Finding the biaxial strain in the (001) plane that gives Ga2InSbN2 (Imm2) a target density

We want the biaxial strain in the (001) plane at which Ga2InSbN2 (Imm2) has a density of 6.435 g/cm³, give or take 0.020 g/cm³. The runs below use PBEsol in VASP 6.6.1. You can't pick an arbitrary value here. Runs are possible only at -2, -1, 0, +1 and +2 %.

The first run, at 0 %, gives 6.577 g/cm³.

At this point the result is too high. The physics helps here: stretching a crystal usually lowers its density. So +2 % is the sensible next step, and it returns 6.424 g/cm³.

The result is within the tolerance around the target, which ends the search after two runs.

An interpolation between the runs puts exactly 6.435 g/cm³ near +1.86 %.